Adjusting the biaxial strain in its plane to reach a set mean nearest-neighbour distance in WMoSe4 (single layer)

The biaxial strain in its plane at which the mean nearest-neighbour distance of WMoSe4 (single layer) attains 2.5270 Å, within 0.0010 Å, was located by means of PBEsol calculations in VASP 6.6.1. Runs are available at 0, +1, +2 and +3 % and at no other settings.

An initial calculation at +2 % returned 2.5325 Å. The next setting, +1 %, was selected on physical grounds: the value so far was too high, and stretching a crystal usually moves its atoms apart. This run gave 2.5263 Å.

The result is within the tolerance, and no further runs were needed. In total the search took two runs. By interpolation, the precise value of 2.5270 Å corresponds to about +1.11 %.